To find the strain along [111] under uniaxial stress at which CsTlCl3 (Fm-3m) has a volume per atom of 34.864 Å³ (within 0.010 Å³), calculations were run with r2SCAN using the unnamed code. Within this data set, results can only be looked up at -2, -1, 0, +1 and +2 %.

A first run is made at -1 %. It gives 34.809 Å³. At this point the value is too low. The search continues on the side given by the fact that stretching a crystal usually gives it more volume, which leads to 0 % and a result of 34.865 Å³.

This is within the tolerance, and the search ends after two runs. An interpolation between the runs puts the setting for exactly 34.864 Å³ at about -0.02 %.